Progress report: pressure and the lattice parameter a of MoSeO4 (Cmmm)

This part concerns MoSeO4 (Cmmm). Using LDA calculations in CP2K 2026.2, I search for the pressure at which its lattice parameter a is 4.546 Å, give or take 0.003 Å. I can only run calculations at the following settings: 0, 2.5, 5 and 7.5 GPa.

At 0 GPa I get 4.590 Å.

The value so far was too high. Since pressure usually shortens the lattice parameters, I moved to 5 GPa, on the side this points to, and obtained 4.544 Å.

This result lies within the tolerance, and I ended the search at this point.